# ZnSe (zinc blende): finding the pressure that gives a wanted Poisson's ratio

We looked for the pressure at which the Poisson's ratio of ZnSe (zinc blende) comes to 0.3397, allowing a tolerance of 0.0010. Each run used PBEsol in Quantum ESPRESSO. Calculations are available only at the following settings: 0, 1, 2 and 3 GPa.

The first run, at 0 GPa, gives 0.3097. The first run sat at one end of the available settings and its value came out too low. That leaves only the settings on one side, so the next run uses 2 GPa, which gives 0.3305. From the last two runs, a linear estimate places the target at about 2.9 GPa. At 3 GPa, the closest available setting, the result is 0.3396. That is close enough to the target of 0.3397, and the search ends.

The runs described in this entry are summarised below, in the order in which they were run.

| pressure (GPa) | Poisson's ratio |
|---|---|
| 0 | 0.3097 |
| 2 | 0.3305 |
| 3 | 0.3396 |